Tuning the lattice parameter c of ScBP2 (P-3m1) by pressure

This section finds the pressure at which the lattice parameter c of ScBP2 (P-3m1) comes to 12.761 Å, within 0.010 Å, using calculations with r2SCAN in the unnamed code. Calculations are available only at 0, 2.5, 5 and 7.5 GPa.

Starting at 0 GPa, the result is 12.873 Å. The value found up to this point is too high. Pressure usually shortens the lattice parameters, so the search moves to 2.5 GPa, where the result is 12.767 Å. The run at 2.5 GPa gives 12.767 Å, which meets the target of 12.761 Å. This ends the search after two runs.